The question here is which thickness of a film with (11-20) faces brings the surface energy of CoAg (R-3m) to 1.006 J/m², with a tolerance of 0.005 J/m². The runs were done with PBE in VASP 6.6.1. We can run the calculations at 5.4, 6.8, 8.1 and 9.5 Å, and at no other settings.

The search begins with a run at 8.1 Å, which gives 1.022 J/m². The result lies too high. A single run shows no direction, so we add one at 9.5 Å, giving 1.009 J/m². This meets the target of 1.006 J/m² within the tolerance, so no further runs are needed. In total the search took two runs.